Out of 15 films with (010) faces, we wanted the one whose ionisation energy is 5.4 eV, give or take 0.1 eV. Each candidate was calculated in turn with HSE06, using VASP 6.6.1. The crystal structures themselves had been relaxed beforehand with a different method, PBEsol. From earlier calculations, the band gap of each candidate is already known:

| candidate | crystal structure | film | band gap (eV) |
|---|---|---|---|
| GeSn4Te2S3(010) | R3m | 8.3 Å | 1.23 |
| Sc2TiSiO7(010) | Cm | 8.7 Å | 5.65 |
| SiGe3H(010) | – | 13 Å, H-capped, H at the surface | 1.06 |
| HfTiO4(010) | P2_1/m | 3.8 Å | 5.82 |
| Ge2BiSbTe5(010) | Cm | 12.1 Å | 1.02 |
| RuAs2(010) | Pnnm | 12.3 Å | 0.90 |
| AlBN2(010) | Pmc2_1 | 5.0 Å | 2.98 |
| AlIn4Sb3As2(010) | Cm | 6.7 Å | 0.77 |
| TaVO5(010) | P2_1/m | 3.7 Å | 3.28 |
| Al3InBi3As(010) | Cm | 8.9 Å | 1.09 |
| InTe(010) | C2/m | 4.4 Å | 1.30 |
| TiPtSi(010) | Pnma | 3.8 Å | 0.22 |
| Sb4Te3Se3(010) | C2/m | 4.2 Å | 2.09 |
| Sb4Te5Se(010) | C2/m | 8.5 Å | 1.09 |
| Si4GeSn(010) | Cm | 6.0 Å, H-capped | 2.20 |

For films with (010) faces, earlier results suggest a trend: the band gap and the ionisation energy tend to rise together, so those with a larger band gap mostly have a higher ionisation energy. This guides which one to pick.

The first candidate is SiGe3H(010), and its ionisation energy comes out at 4.7 eV.

The value is too low. Going to a larger band gap leads to Sb4Te3Se3(010) at 2.09 eV, which gives 5.6 eV.

The result is above the target. I therefore moved to a crystal with a smaller band gap, namely InTe(010) (1.30 eV), which gives 5.4 eV.

This is close enough to the target of 5.4 eV, so the search ends here, after three runs.